## Which of the crystals of space group R-3m has the wanted density

The aim was to find, among 10 crystals of space group R-3m, one whose density is 8.92 g/cm³ to within 0.20 g/cm³, calculating candidates one after another with WC in SIESTA. The mean atomic mass, already known for every candidate, is listed below.

| candidate | mean atomic mass (u) |
|---|---|
| Sn2SeO3 | 61 |
| Zn2GaIn3O8 | 48 |
| CoNiSi4 | 38 |
| NaYS2 | 44 |
| RbLaS2 | 72 |
| TiVC2 | 31 |
| Au2BrO3 | 87 |
| CdHgO2 | 86 |
| MnFeCo3Pt3 | 109 |
| Ba2MgB2O6 | 38 |

For crystals of space group R-3m, earlier results show a higher density mostly where the mean atomic mass is higher, so this trend guides the search.

1. A first calculation for NaYS2 yields a density of 3.28 g/cm³.
2. The result is under the target, so the next choice was Au2BrO3, with its higher mean atomic mass of 87 u. It gives 8.82 g/cm³.

With this the target of 8.92 g/cm³ is met within the tolerance, and this crystal is the answer.